## How the strain along [001] under uniaxial stress is chosen to give ZrHfSe4 (I-4m2) a wanted uniaxial stress

Here it is shown how the strain along [001] under uniaxial stress can be found at which the uniaxial stress of ZrHfSe4 (I-4m2) equals 1.0 GPa to within 0.1 GPa. Each run is a calculation with PBEsol in GPAW. Calculations can be run only at the following settings: -3, -1.5, +1.5 and +3 %.

A value of -0.6 GPa is found in the first run, which is made at -1.5 %. The result obtained so far is too low. This can be corrected by using the fact that more stretching needs more tensile stress. On that basis +1.5 % is chosen, giving 0.5 GPa.

A straight line through the last two runs reaches the target at about +2.9 %. The nearest setting available is +3 %, where 1.0 GPa is obtained. The required accuracy has been reached, and the search is finished with three runs.